Among 11 crystals of space group Imma that contain selenium, we looked for one with a density of 5.5 g/cm³, within 0.2 g/cm³. The density was calculated with PBEsol in VASP 6.6.1, candidate by candidate. The mean atomic mass was already known for every candidate. It is listed below.

| candidate | mean atomic mass (u) |
|---|---|
| SnSeS | 76.58 |
| TiSnSe4 | 80.41 |
| YAlSe3 | 70.56 |
| Pb2SeS | 131.36 |
| MoSe3 | 83.22 |
| Ge4Se3S | 69.94 |
| TiSeS | 52.97 |
| WSe3 | 105.19 |
| K2Li2SeS | 33.85 |
| SrTiMnSe4 | 72.33 |
| Mg4TeSeS2 | 45.99 |

Among crystals of space group Imma that contain selenium, a higher mean atomic mass had mostly gone with a higher density in earlier results. We used this to choose.

The search began with YAlSe3, which gave 5.1 g/cm³.

That was too low. So a crystal with a higher mean atomic mass came next: SnSeS, with 76.58 u. It gave 5.1 g/cm³.

This was too low. We picked MoSe3, with a higher mean atomic mass of 83.22 u. The result was 6.2 g/cm³.

A straight line through the last two results put the target at a mean atomic mass of about 78.99 u. Of the crystals left, TiSnSe4 came nearest, with 80.41 u. It gave 5.5 g/cm³.

This crystal met the target of 5.5 g/cm³. The search ended.